The aim is to find the share of As replaced by P at which the volume per atom of PdAs2 (C2/c) comes to 18.6 Å³, within 0.2 Å³, using PBEsol calculations in SIESTA. Calculations can be carried out only at the following settings: 0, 25, 50, 75 and 100 %.

At 75 %, the first run gives 17.2 Å³. To find the direction, a second run is made at 25 %, because the first value is too low. The result is 18.7 Å³.

That result lies within the tolerance, so the search stops here after two runs. By interpolation, the setting for exactly 18.6 Å³ is about 28.3 %.